## A screen of crystals of two elements for a chosen minimum direct gap

Among 12 crystals of two elements, we look for a minimum direct gap of 3.792 eV, allowing a tolerance of 0.200 eV. The minimum direct gap is computed with WC in GPAW 26.7.0, one candidate at a time. The crystal structures had been relaxed with PBE before these calculations. The mean atomic mass of each candidate is already known and is listed below.

| candidate | structure | mean atomic mass (u) |
|---|---|---|
| SiC | wurtzite | 20 |
| Al2O3 | C2/m | 20 |
| MgF2 | rutile | 21 |
| SnF2 | P4_12_12 | 52 |
| Si4Sn | Cm | 46 |
| Ga2Se3 | Cc | 75 |
| SiGe4 | C2/m | 64 |
| SiO2 | R32 | 20 |
| ZnS | P6_3mc | 49 |
| HfO2 | Pca2_1 | 70 |
| ZnS | wurtzite | 49 |
| Al2Se3 | Cc | 58 |

Among crystals of two elements, a higher mean atomic mass has mostly gone together with a smaller minimum direct gap in earlier results, and the choice of candidates is guided by this. The search begins with Al2Se3. Its minimum direct gap is 1.909 eV. This is too low, so a crystal with a lower mean atomic mass comes next: Si4Sn, whose mean atomic mass is 46 u. It gives 0.434 eV. The result for Si4Sn moved away from the target, against the rule of thumb, so the mean atomic mass is not all that counts. The search continues. With the result below the target, we continue with SiC, whose mean atomic mass is lower at 20 u. It gives 3.848 eV. No further crystals need to be examined, since this one meets the target within the tolerance.